### Finding a crystal with a given band gap among crystals of space group P3m1

The target is a band gap of 1.705 eV, within 0.070 eV. The candidates are 8 crystals of space group P3m1. Each is calculated in turn with optB88-vdW in CP2K. Before these calculations, the structures had been relaxed with PBEsol.

For every candidate, the mean atomic mass is already known. It is listed below.

```
candidate   mean atomic mass (u)
HfSi4C5                     35.1
Si5GeC6                     23.8
Si4GeC5                     24.5
SrAlGeH                     47.1
ZrHfSnSe6                   95.8
GaBSb2                      81.0
ZrSi5Ge3C3                  40.5
TaNbN2                      75.5
```

We limit the rule to crystals of space group P3m1. For these, earlier results show that a higher mean atomic mass mostly means a smaller band gap. The next candidate is chosen accordingly. We start with HfSi4C5. The result is 1.090 eV. The value is too low. We choose Si5GeC6, whose mean atomic mass is lower, at 23.8 u. It returns 1.939 eV. The linear estimate from the last two results is a mean atomic mass of about 26.9 u. The closest remaining candidate is Si4GeC5, with 24.5 u. Its result is 1.810 eV. Conclusion: the search finds no crystal. The target is 1.705 eV. By the results and the search rule, this requires a mean atomic mass between 24.5 u and 35.1 u. No untried candidate has a mean atomic mass in that range. Si4GeC5 came closest, with 1.810 eV.